This search aimed to find, among 17 crystals that contain chromium, one whose heat capacity at 300 K came within 0.30 J/(K·mol of atoms) of 19.83 J/(K·mol of atoms). Each candidate was calculated in turn with PBEsol using VASP. For each candidate, the volume per atom from earlier calculations is collected in the table below.

```
candidate  structure  volume per atom (Å³)
CrSi2         P6_422                  11.6
CrMo3          Fm-3m                  14.4
CaCrO4      I4_1/amd                  13.5
CrB             Cmcm                   8.1
Cr2B          I4/mcm                   9.1
Cr3W           Fm-3m                  12.4
Cr3Si          Pm-3n                  11.1
VCr3           Fm-3m                  11.5
CrW        CsCl type                  13.4
Cr3Ga          Pm-3n                  11.7
CrMo       CsCl type                  13.3
CrSi2         P6_222                  11.6
Cr3Ge          Pm-3n                  11.6
Cr3Mo          Fm-3m                  12.2
VCr        CsCl type                  11.9
V3Cr           Fm-3m                  12.4
CrB         I4_1/amd                   8.1
```

In selecting candidates, I relied on the trend found earlier for crystals that contain chromium: those with a larger volume per atom mostly showed a higher heat capacity at 300 K.

The calculation for CrB (Cmcm), the first candidate, gave 17.25 J/(K·mol of atoms). Since the result was too low, the next candidate was chosen with a larger volume per atom. This was Cr3Si (11.1 Å³), which gave 21.64 J/(K·mol of atoms). The result was too high. A candidate with a smaller volume per atom was therefore chosen, Cr2B at 9.1 Å³, and it gave 19.76 J/(K·mol of atoms). With this result the crystal being looked for had been found, after three runs.